## Selenium-doped crystals: picking a crystal by its substitution energy

Find one of 11 selenium-doped crystals whose substitution energy is 1.0 eV, within 0.2 eV. You compute the candidates one after another using PBE in VASP. The table below lists the change in volume per atom of each candidate, taken from earlier calculations.

| candidate | crystal structure | defect | change in volume (%) |
|---|---|---|---|
| CuSi2P3 | P3m1 | Se-doped, cell of 24 atoms | 2.1 |
| GaP | I-4m2 | Se-doped, +2.4% biaxial strain in the (001) plane, cell of 32 atoms | 0.7 |
| LaCl3 | P6_3/m | Se-doped, cell of 24 atoms | 1.6 |
| V2SiS2N2 | P-6m2 | Se-doped, −2.4% biaxial strain in the (0001) plane, cell of 28 atoms | 3.6 |
| In2PTe | R-3m | Se-doped, cell of 28 atoms | 1.4 |
| NaMgAs | P4/nmm | Se-doped, cell of 24 atoms | 1.5 |
| ZrNbN2 | P-3m1 | Se-doped, cell of 32 atoms | 4.4 |
| In2SbAs | P4mm | Se-doped, cell of 32 atoms | 1.8 |
| AlGa3Sb4 | P3m1 | Se-doped, cell of 32 atoms | −0.3 |
| ZnS | P6_3mc | Se-doped, cell of 48 atoms | 0.6 |
| AgCl | rock salt | Se-doped, cell of 32 atoms | 1.6 |

The choice follows a trend from earlier results for selenium-doped crystals. Where the change in volume per atom is larger, the substitution energy is mostly higher as well. For Se-doped GaP, the first candidate, you obtain 0.7 eV. To raise the value, you take Se-doped In2PTe, with a larger change in volume per atom (1.4 %), and obtain −0.9 eV. The result for Se-doped In2PTe moves away from the target, against the rule of thumb, so the change in volume per atom is not all that counts. The search continues. Since the value falls short of the target, Se-doped CuSi2P3 comes next, with a larger change in volume per atom of 2.1 %. It gives 1.1 eV. That matches the target of 1.0 eV, and the search ends after three runs.